Setting the pressure of PbTe (CsCl type) by varying the volume per atom

Sought: the volume per atom that brings the pressure of PbTe (CsCl type) to -1.5 GPa, within 0.2 GPa. Each run uses r2SCAN0 in VASP. Runs are restricted to 31.414, 32.055, 32.696 and 33.978 Å³, and the search is confined to these settings.

First, 32.055 Å³: the run gives -0.7 GPa.

It is known that a smaller volume means a higher pressure. Because the current value is too high, the next run used 33.978 Å³ and obtained -3.1 GPa.

A linear estimate puts the target at roughly 32.70 Å³, so the next run is at 32.696 Å³, the closest setting. It gives -1.6 GPa.

That result is within the tolerance, and the search stops after three runs.